Problem: which of 11 crystals that contain phosphorus has a volume per atom of 13.8 Å³ within 0.6 Å³? The volume per atom is calculated one candidate at a time with WC in SIESTA 5.4.2.

For every candidate the mean atomic mass is available in advance:

| candidate | structure | mean atomic mass (u) |
|---|---|---|
| Ba2LaPO6 | Fm-3m | 54 |
| K2AuP | Cmcm | 77 |
| Ga5InSb3P3 | Cm | 77 |
| In3SbAsP | Imm2 | 95 |
| BaCdPF | P4/nmm | 75 |
| BP | R-3m | 21 |
| AlGa3Sb3P | Cm | 79 |
| InP | I4/mcm | 73 |
| Li2CrCoP2 | P-4m2 | 31 |
| ZrCuSiP | P4/nmm | 53 |
| AlGaAsP | R3m | 51 |

Among crystals that contain phosphorus, a higher mean atomic mass has in earlier results mostly gone with a larger volume per atom. The choice of candidates follows this rule.

Run 1: K2AuP, 27.4 Å³. Since the value lies above the target, Li2CrCoP2 is chosen for its lower mean atomic mass of 31 u. It yields 13.6 Å³. This crystal is the one sought, and the search ends after two runs.